Crystals of space group P3m1: a search by band gap

Goal: a band gap of 4.935 eV, within 0.200 eV. Candidates: 11 crystals of space group P3m1. Method: HSEsol in VASP, one candidate per run. All structures had been relaxed with r2SCAN first. That is a different method from the one used here.

Known values of the mean atomic mass for all candidates:

| candidate | mean atomic mass (u) |
|---|---|
| Al2PN | 24.74 |
| AlBN2 | 16.45 |
| Al2GaB3N6 | 20.01 |
| In2AsP | 83.88 |
| Zn3Hg3Se2S4 | 90.34 |
| Ga2In4Sb3As3 | 99.06 |
| Ge3Sn | 84.15 |
| ZrHfTiO6 | 45.95 |
| Si2Ge | 42.93 |
| Al2GaB3As6 | 50.47 |
| GaIn2B3Sb6 | 88.53 |

The rule for crystals of space group P3m1 is simple. A higher mean atomic mass mostly comes with a smaller band gap. So mean atomic mass guides the search.

1. Start with ZrHfTiO6. The result is 3.400 eV.
2. The value is too low. A lower mean atomic mass should help, so we try Al2PN (24.74 u). It gives 0.255 eV.
3. The result for Al2PN moved away from the target. This goes against the rule of thumb. So the mean atomic mass is not all that counts. The search goes on. Since the result falls short of the target, the next candidate should have a lower mean atomic mass. AlBN2, at 16.45 u, is selected and yields 5.482 eV.
4. A straight line through the last two results puts the target at a mean atomic mass of about 17.32 u. Of those left, Al2GaB3N6 comes nearest, with 20.01 u. It gives 4.831 eV.

So this is the crystal we wanted. It meets 4.935 eV.